Among 10 crystals that contain magnesium, I am looking for one with an electronic permittivity of 2.932, within 0.090. I calculate the electronic permittivity one candidate at a time with PBEsol in VASP. Here are the known values of the band gap for the candidates, taken from earlier calculations.

```
candidate           band gap (eV)
Li2MgZrO4 (I-4m2)             3.1
MgNb2O6 (P4_2/mnm)            2.2
MgH2 (rutile)                 3.5
MgBr2 (rutile)                3.1
MgTiB2O6 (R-3)                3.0
MgZnAl4S8 (F-43m)             2.4
MgZnSe2 (P-4m2)               1.7
Na4MgCdCl8 (P2/m)             4.0
MgZnGa4O8 (F-43m)             2.8
Mg3Zn2CdS6 (P3m1)             1.9
```

Among crystals that contain magnesium, earlier results show that a larger band gap mostly goes with a lower electronic permittivity. I let this guide which candidate to try.

I started with MgZnGa4O8. Its electronic permittivity comes out as 3.938. The value is above the target. I therefore chose MgH2, with its larger band gap of 3.5 eV, and got 4.128. The rule of thumb failed for MgH2, whose result moved away from the target. The band gap alone does not settle it, so the search continues. Since the result is too high, I moved to Na4MgCdCl8, whose band gap is larger at 4.0 eV. The result is 2.879. With this result, I have found the crystal I was looking for, after three runs.